To find a crystal with a transverse speed of sound of 1.9 km/s (within 0.1 km/s) among 8 crystals of three elements, I ran r2SCAN+rVV10 calculations in VASP 6.6.1, one candidate after another. The table below lists each candidate together with its mean atomic mass, known beforehand.

```
candidate         structure  mean atomic mass (u)
Hf3NbO8               Pm-3m                  63.0
MgSnTe2              P4/mmm                  99.6
LaRh3B                Pm-3m                  91.7
HfGeN2                 R-3m                  69.8
ZrSiO4                I-4m2                  30.6
MgSnSe2              P4/mmm                  75.2
KTaSe3     cubic perovskite                  91.4
PtTeSe                 P3m1                 133.9
```

Past results for crystals of three elements show the mean atomic mass and transverse speed of sound moving in opposite directions for the most part, with a higher mean atomic mass generally meaning a lower transverse speed of sound. That shaped the order of the search. For MgSnSe2, the first candidate, the transverse speed of sound came out as 2.6 km/s. That is too high, so the next candidate had a higher mean atomic mass: MgSnTe2, at 99.6 u. It gave 2.3 km/s. A linear estimate based on the last two runs points to a mean atomic mass of about 132.1 u, so I took PtTeSe, whose mean atomic mass of 133.9 u is the nearest remaining. It gave 1.9 km/s. With 1.9 km/s, PtTeSe is within range of 1.9 km/s, which ended the search after three runs.